Aim: find the share of Sn replaced by Hf at which SnO2 (rutile) has a shear modulus of 101.3 GPa, within 0.9 GPa. The runs use PBEsol in VASP 6.6.1. Worth bearing in mind that runs are limited to 0, 25, 50, 75 and 100 %.

At 0 % the calculation returns 87.1 GPa. Value too low on the first run, at the limit of the range. With only one side left to try, 25 % is the obvious next step. It returns 90.8 GPa. By a linear estimate the target sits at about 96 %, so the next run is at the nearest available setting, 100 %. Result: 105.9 GPa. On a straight line through the last two results, the target would lie at about 77 %. The nearest setting to hand is 75 %. It gives 100.9 GPa. That is near enough to 101.3 GPa. Search finished after four runs.

Summary of the runs, in chronological order:

```
share replaced (%),shear modulus (GPa)
0,87.1
25,90.8
100,105.9
75,100.9
```